Which of 14 films that contain gallium has a surface energy of 0.39 J/m² within 0.02 J/m²? To answer this, candidates were calculated one after another using PBE as implemented in VASP.

The mean nearest-neighbour distance of each candidate, as known from earlier calculations, is listed in the table below.

| candidate | crystal structure | film | mean nearest-neighbour distance (Å) |
|---|---|---|---|
| GaAlN2(100) | Pmn2_1 | 6.3 Å | 1.85 |
| GaInAsN(11-20) | R3m | 5.7 Å | 2.10 |
| Al2Ga3As3P2(100) | Imm2 | 4.0 Å | 2.35 |
| Ga2AsN(11-20) | P3m1 | 5.4 Å | 2.06 |
| Ga3Sb2P(100) | I-4m2 | 6.3 Å | 2.54 |
| Ga3AsN2(100) | I-4m2 | 5.3 Å | 2.03 |
| Ga2SbP(11-20) | R3m | 6.2 Å | 2.45 |
| Al2GaSb2As(100) | Imm2 | 4.3 Å | 2.51 |
| GaIn2As3(11-20) | P3m1 | 4.3 Å | 2.53 |
| Ga3SbAs2(010) | Imm2 | 6.3 Å | 2.52 |
| GaCuO2(11-20) | P6_3/mmc | 6.0 Å | 1.87 |
| GaAlP2(010) | Pmc2_1 | 20.2 Å | 2.36 |
| Al3GaAs3P(010) | Cm | 4.0 Å | 2.37 |
| GaInBiAs(11-20) | R3m | 6.7 Å | 2.61 |

Previous results for films that contain gallium show a general tendency for the surface energy to be lower when the mean nearest-neighbour distance is larger, and candidates were chosen with this in mind. The calculation for Ga2SbP(11-20), the first candidate, gives 0.49 J/m². This is too high, so a crystal with a larger mean nearest-neighbour distance was chosen next: Ga3SbAs2(010), with a mean nearest-neighbour distance of 2.52 Å. It gives 0.57 J/m². For Ga3SbAs2(010), the value departs from the target instead of approaching it. The mean nearest-neighbour distance alone therefore does not account for the trend. Since the result is too high, a candidate with a larger mean nearest-neighbour distance was selected, namely GaInBiAs(11-20) (2.61 Å), which gives 0.38 J/m². Its value matches the target of 0.39 J/m² within the tolerance, so this is the crystal being looked for.